Task: find the biaxial strain in the (001) plane at which NaAlTe2 (I4/mcm) has a volume per atom of 27.79 Å³, within 0.03 Å³. The runs use PET-OMAD-S in UPET. Runs are possible only at -1.5, -1, -0.5 and 0 %.

We begin at -1 % and get 27.58 Å³. At this point the value is too low. The next setting follows from a known fact: stretching a crystal usually gives it more volume. So we take -0.5 %. This gives 27.80 Å³.

This is within the tolerance. The search ends. Exactly 27.79 Å³ would follow at about -0.523 %, by interpolation between the runs.